The task is to find a crystal with a formation energy of -0.711 eV/atom among 12 crystals that contain titanium. A result within 0.090 eV/atom counts. We run OFR2 in VASP, one candidate at a time. We already know the volume per atom of every candidate from earlier calculations. Here they are.

```
candidate            volume per atom (Å³)
Ti3NO2 (P-3m1)                        9.6
KSrTi2O6 (P4/mmm)                    11.9
Ti3AsO2 (P-3m1)                      11.8
Ti5C2N3 (P-6m2)                      10.1
Ti3SbO2 (P-3m1)                      12.7
Ti3PO2 (P-3m1)                       11.4
TiTe (WC type)                       20.8
Ba2TiSnO6 (Fm-3m)                    13.3
Zr3Ti3SiGe2 (P-62m)                  17.7
TiPd2Sn (Heusler)                    16.3
ScTi5 (P-62m)                        18.0
Ti2AlC (R-3m)                        13.8
```

In earlier results for crystals that contain titanium, volume per atom and formation energy mostly rise together. So we pick candidates by their volume per atom.

1. We begin with KSrTi2O6. Its calculated formation energy is -2.860 eV/atom.
2. With the result below the target, the search moved to TiTe, whose volume per atom is larger at 20.8 Å³, and obtained -0.704 eV/atom.

This crystal meets the target, -0.711 eV/atom, and we stop after two runs.